## Tuning the electron affinity of RbCl (rock salt) by thickness of a film with (001) faces

We want to find the thickness of a film with (001) faces at which RbCl (rock salt) has an electron affinity of 1.701 eV, within 0.005 eV. The runs are done with LDA, using GPAW. The structures used here were not relaxed with the same method. They had been relaxed earlier with PBEsol. It is worth stating the constraint explicitly: the only settings available for runs are 6.5, 9.8, 13.1 and 16.4 Å.

The first calculation is done at 9.8 Å. It gives 1.653 eV. The result lies below the target, and one run alone does not tell us the direction. At 6.5 Å we get 1.593 eV. The step led away from the target, so we switch to 13.1 Å on the other side, which gives 1.677 eV. The step helped but fell short, so we push on to 16.4 Å, which yields 1.698 eV. That meets the tolerance, and we can stop after four runs.

It helps to have the runs side by side, so here they are in the order in which they were performed.

| thickness (Å) | electron affinity (eV) |
|---|---|
| 9.8 | 1.653 |
| 6.5 | 1.593 |
| 13.1 | 1.677 |
| 16.4 | 1.698 |